Task: find the share of S replaced by Se at which the longitudinal speed of sound of BaS (rock salt) reaches 4.2 km/s, within 0.1 km/s. Calculations with PET-OMAD-S in UPET 0.3.1 answer this. Runs are possible only at 0, 25, 50, 75 and 100 %.

Starting at 75 % yields 3.7 km/s.

The value falls short of the target. To find the direction, a second run is made at 25 %. Result: 4.0 km/s.

The change helped but did not suffice. At 0 %, further along, the value is 4.2 km/s.

Close enough to 4.2 km/s. The search stops after three runs.